## Screening films with (101) faces by work function

Which of 14 films with (101) faces has a work function of 3.977 eV, within 0.070 eV? The work function is calculated with r2SCAN in VASP, one candidate at a time. Earlier calculations give the mean nearest-neighbour distance of each candidate, listed in the table below.

```
candidate     crystal structure    film  mean nearest-neighbour distance (Å)
Cd(101)                  I4/mmm  13.9 Å                                2.979
Al3Ru2(101)              I4/mmm   9.0 Å                                2.501
NiMo2(101)               I4/mcm   9.2 Å                                2.443
W2B(101)                 I4/mcm   7.2 Å                                2.280
PtO(101)               P4_2/mmc   8.0 Å                                2.010
TiAl(101)                P4/mmm  11.5 Å                                2.779
Zr2Ir(101)               I4/mcm   8.5 Å                                2.664
CuO(101)               P4_2/mmc  15.1 Å                                1.896
TlNi2S2(101)             I4/mmm   7.1 Å                                2.301
TiNiSi4(101)             P4/mmm   6.3 Å                                2.353
RhPb2(101)               I4/mcm   6.6 Å                                2.756
Zr2Ni(101)               I4/mcm   4.0 Å                                2.498
Zr2Rh(101)               I4/mcm   8.4 Å                                2.657
BaIr2B2(101)             I4/mmm   7.4 Å                                2.228
```

Among films with (101) faces, earlier results show that a larger mean nearest-neighbour distance mostly goes with a smaller work function. We use this to choose the next candidate. First, TiNiSi4(101) is calculated, giving 4.998 eV. Too high. A larger mean nearest-neighbour distance is needed, so RhPb2(101) (2.756 Å) is next, giving 3.998 eV. The result for RhPb2(101) is 3.998 eV, which meets the target. That makes two runs in all.